Calculations with PET-OMAD-S in UPET 0.3.1 are used to find the strain along [110] under uniaxial stress that gives Si3GeC2 (I-4m2) a mean nearest-neighbour distance of 1.9933 Å, with a tolerance of 0.0006 Å. Runs are available at -1.6, -0.8, 0, +0.8 and +1.6 % and at no intermediate or further settings.

The first calculation is done at 0 % and gives 1.9921 Å.

So far the result is too low. From physics, stretching a crystal usually moves its atoms apart. Accordingly, +0.8 % was run next, and it gave 1.9949 Å. The results for the neighbouring settings 0 % and +0.8 % enclose 1.9933 Å, but both miss it by more than the tolerance. The search therefore finds no suitable setting. The closest value is 1.9921 Å for 0 %, and a straight line between the two results gives about +0.34 %.